This search covers 10 crystals of space group Cm. The aim is a band gap of 3.76 eV, within 0.02 eV, calculated with HSE06 in VASP, one crystal after another. We take structures that were relaxed beforehand with PBE+D3(BJ), not with the method of these calculations.

The mean atomic mass is already known for every candidate:

| candidate | mean atomic mass (u) |
|---|---|
| Sc2Bi2Te3S3 | 98.7 |
| In6TeSe2S3 | 89.2 |
| Bi4TeSeS4 | 117.1 |
| Cd2SbPTe6 | 114.3 |
| WMo2S6 | 63.1 |
| AlAgBr2Cl2 | 60.9 |
| In6TeSe3S2 | 93.1 |
| In6Te4SeS | 109.2 |
| Hf2SeS3 | 88.7 |
| ScBi2SbTe3S3 | 106.4 |

The choice follows a trend from earlier results: in crystals of space group Cm, the mean atomic mass and band gap mostly move in opposite directions, so a higher mean atomic mass points to a smaller band gap. We begin the search at In6TeSe3S2, which yields 1.21 eV. Below target, so a lower mean atomic mass is next: AlAgBr2Cl2 (60.9 u) gives 3.75 eV. This crystal fits 3.76 eV, so the search closes after two runs.